We want to find the pressure at which Na2Te (antifluorite) has a mean nearest-neighbour distance of 3.08 Å, give or take 0.01 Å. To get there, we run PBE in VASP 6.6.1. The runs are limited to 0, 2, 4 and 6 GPa, with nothing in between.

Our first run is at 0 GPa, and it comes out at 3.17 Å. We know that pressure usually brings the atoms closer together. With the current value too high, the sensible next step is 4 GPa, and that gives 3.02 Å.

If you draw a straight line through the last two points, it reaches the target near 2.4 GPa. So we go to 2 GPa, the closest available, and get 3.08 Å. That's within the tolerance of the target, so we can stop here.